Target: a lattice parameter a of 5.4654 Å within 0.0600 Å, among 14 crystals of space group P6/mmm that contain silicon. Each candidate is calculated in turn with MACE-MPA-0 in MACE. Candidates and their known mean atomic mass:

| candidate | mean atomic mass (u) |
|---|---|
| BaTiIr6Si4 | 121 |
| CaZrNi6Si4 | 50 |
| BaZrIr6Si4 | 125 |
| ErSi2 | 74 |
| ZrCo6Si6 | 47 |
| CoSi2 | 38 |
| BaHfIr6Si4 | 132 |
| LaRu3Si2 | 83 |
| ZrPt6Si6 | 110 |
| MgCo6Si6 | 42 |
| NbCo6Si6 | 47 |
| LaZn3Si2 | 65 |
| NdMn6Si6 | 49 |
| SrZrRu6Si4 | 75 |

Among crystals of space group P6/mmm that contain silicon, those with a higher mean atomic mass have mostly had a larger lattice parameter a in earlier results, which guides the search.

Candidate 1 is BaZrIr6Si4, with a lattice parameter a of 5.5992 Å. The value is above the target, so the next candidate has a lower mean atomic mass. This is BaTiIr6Si4 (121 u), which gives 5.5945 Å. Above the target, so a lower mean atomic mass is tried next. ZrPt6Si6, at 110 u, gives 5.4575 Å. Close enough to 5.4654 Å, so this is the crystal sought.